This memo reports a search among 9 films with (100) faces that contain arsenic for one with a work function of 4.2 eV, to within 0.1 eV. Candidates are calculated one after another with PBEsol using the unnamed plane-wave code.

The table below lists the mean nearest-neighbour distance of each candidate, taken from earlier calculations.

```
candidate        crystal structure                    film  mean nearest-neighbour distance (Å)
Hf2Ge2SbAs(100)                  –  8 Å, As at the surface                                 2.72
SrNiAgAs2(100)               I-4m2                   8.5 Å                                 2.55
ThCo2As2(100)               P4/nmm                   6.2 Å                                 2.42
ZrPd7As2(100)               I4/mmm                   4.0 Å                                 2.51
Sr2As(100)                  I4/mmm                  11.9 Å                                 3.16
Al3BiAs2(100)                I-4m2                   6.2 Å                                 2.50
NiRhAs(100)                 P4/nmm                  12.4 Å                                 2.35
NbSiAs(100)                 P4/nmm                   7.0 Å                                 2.56
Ga2Pd4SbAs(100)                  –  7 Å, As at the surface                                 2.48
```

Earlier results for films with (100) faces that contain arsenic show that those with a larger mean nearest-neighbour distance mostly have a smaller work function. This guides the choice of candidates.

First up is NiRhAs(100), at 4.9 eV. That is too high, so a crystal with a larger mean nearest-neighbour distance is next: NbSiAs(100), with a mean nearest-neighbour distance of 2.56 Å. It gives 4.5 eV. The next choice follows a straight line through the last two results, which reaches the target at a mean nearest-neighbour distance near 2.72 Å. Nearest remaining is Hf2Ge2SbAs(100) (2.72 Å), with 4.2 eV. Result within tolerance: Hf2Ge2SbAs(100), with 4.2 eV. Runs made: three runs.